# Searching sheets that contain tin for a given electron affinity

Target: an electron affinity of 5.188 eV, within 0.030 eV. Candidates: 11 sheets that contain tin. Each is calculated in turn with r2SCAN, using VASP 6.6.1. The crystal structures were relaxed beforehand with PBE+D3(BJ).

Earlier calculations give the band gap of each candidate:

```
candidate          form  band gap (eV)
HfSn2S6        2 layers            1.3
ZrSnS4         2 layers            0.5
GeSn2Se6       2 layers            0.6
GeSnS4     single layer            1.3
SnS2           3 layers            1.8
SnSe2          3 layers            0.9
Hf2TiSnS8  single layer            1.0
TiSn2Se6   single layer            0.0
SnO            2 layers            1.2
ZrSnSe3S   single layer            1.1
TiSn2S6        2 layers            0.8
```

For sheets that contain tin, a larger band gap has mostly gone with a smaller electron affinity in earlier results, and the choice follows this. The first candidate is ZrSnS4. Its electron affinity comes out as 6.377 eV. Too high, so next a crystal with a larger band gap: HfSn2S6, at 1.3 eV. It gives 5.619 eV. The last two results give a linear estimate of about 1.8 eV for the band gap. Among the rest, SnS2 (1.8 eV) is nearest. It gives 5.202 eV. This is the crystal sought, and the search stops here after three runs.